Which biaxial strain in the (001) plane brings the volume per atom of MoO3 (P2_1/c) to 13.16 Å³ within 0.02 Å³? r2SCAN runs in the unnamed code decide it. Only -1, -0.5, 0 and +0.5 % are available as settings.

The first setting, 0 %, gives 13.40 Å³.
Stretching a crystal usually gives it more volume. With the value too high, this points to -1 %, which gives 13.16 Å³.
That meets the target of 13.16 Å³ within tolerance after two runs. Search complete.